Among 12 crystals that contain tellurium, the task is to find one with a Young's modulus of 52.64 GPa, within 1.00 GPa. Candidates were run with Stillinger-Weber in LAMMPS 22 Jul 2025, one by one. Previous calculations already provide the mean nearest-neighbour distance for all candidates. They are collected in the table.

| candidate | structure | mean nearest-neighbour distance (Å) |
|---|---|---|
| ZnCdTe2 | R3m | 2.680 |
| Zn4HgTe5 | R3m | 2.652 |
| Hg4TeSeS2 | P3m1 | 2.582 |
| Cd3HgTe3Se | R3m | 2.732 |
| CdHg6Te4Se3 | R3m | 2.704 |
| Cd7HgTe8 | Cm | 2.803 |
| Zn5TeSe3S | Imm2 | 2.457 |
| Zn6HgTe7 | R3m | 2.649 |
| Cd2HgTe2S | P3m1 | 2.661 |
| Zn6Te4SeS | C222 | 2.522 |
| ZnCd3Hg4Te8 | Cm | 2.758 |
| Cd5HgTe3S3 | P3m1 | 2.600 |

The choice is guided by earlier results for crystals that contain tellurium. In these, crystals with a larger mean nearest-neighbour distance mostly have a lower Young's modulus. The search begins with Cd7HgTe8, which gives 50.08 GPa. The value falls short, which points to a crystal with a smaller mean nearest-neighbour distance. Next is Cd3HgTe3Se (2.732 Å), giving 52.72 GPa. At 52.72 GPa, the Cd3HgTe3Se result meets the target, and two runs were needed in all.